## Strain along [100] under uniaxial stress required for a target mean nearest-neighbour distance in Si3Ge5 (Pmm2)

Calculations with PBEsol, carried out in GPAW 26.7.0, were used to determine the strain along [100] under uniaxial stress at which the mean nearest-neighbour distance of Si3Ge5 (Pmm2) equals 2.4114 Å within 0.0005 Å. The search is restricted to the computed settings, namely -1.5, -0.75, 0, +0.75 and +1.5 %.

A first calculation at -1.5 % gives 2.4035 Å.

As stretching a crystal usually moves its atoms apart, and the value obtained so far was too low, the search continued with -0.75 %. The result was 2.4083 Å.

From the last two points, a linear estimate puts the target at roughly -0.27 %. The nearest setting is 0 %, where the result is 2.4111 Å.

The search therefore ends, having required three runs in total.